The question here is which thickness of a film with (110) faces sets the mean nearest-neighbour distance of MgSiN2 (I-42d) to 1.770 Å, within 0.001 Å, and we answer it with MACE-MPA-0+D3(BJ) calculations in MACE. Only the settings 4.9, 6.5, 8.1 and 9.8 Å are open to calculation.

We start at 9.8 Å and obtain 1.798 Å.

A first result above the target at the outermost setting leaves only one direction open. The search therefore turns to 6.5 Å and finds 1.780 Å.

The direction is right, but the step is too short. At 4.9 Å, further along, the result is 1.770 Å.

This lies within the tolerance of the target, so the search ends.